Calculations with PBEsol in GPAW are used, one candidate at a time, to find which of 9 crystals that contain fluorine has a maximum atomic spin moment of 1.412 μB to within 0.040 μB. From earlier calculations, the density of states near the Fermi level is available for every candidate. These values appear in the table that follows.

```
candidate                  DOS within 0.2 eV of the Fermi level (states/eV per atom)
NiHgF3 (cubic perovskite)                                                       0.50
CrMoN3F3 (Cm)                                                                   0.22
TiOF (R-3m)                                                                     0.72
BaMnPF (P4/nmm)                                                                 0.60
Fe2NF (R-3m)                                                                    0.63
Cs2CoF6 (Fm-3m)                                                                 0.90
NaMoF6 (Fm-3m)                                                                  0.98
HfVN2F2 (Pm)                                                                    0.43
Mn2NClF2 (Pmmm)                                                                 0.54
```

The choice of the next candidate draws on earlier results for crystals that contain fluorine: there, a higher density of states near the Fermi level mostly accompanies a smaller maximum atomic spin moment.

First, Cs2CoF6 is calculated, giving a maximum atomic spin moment of 0.790 μB. To bring the value up, the next candidate is TiOF, whose density of states near the Fermi level is lower at 0.72 states/eV per atom. The result is 0.809 μB. Too low a result points to a lower density of states near the Fermi level, and Mn2NClF2, at 0.54 states/eV per atom, is calculated next, yielding 2.996 μB. According to a linear estimate from the last two results, the target lies at a density of states near the Fermi level of about 0.67 states/eV per atom. Among those left, Fe2NF is nearest (0.63 states/eV per atom) and gives 1.407 μB. This crystal is therefore the one that was sought.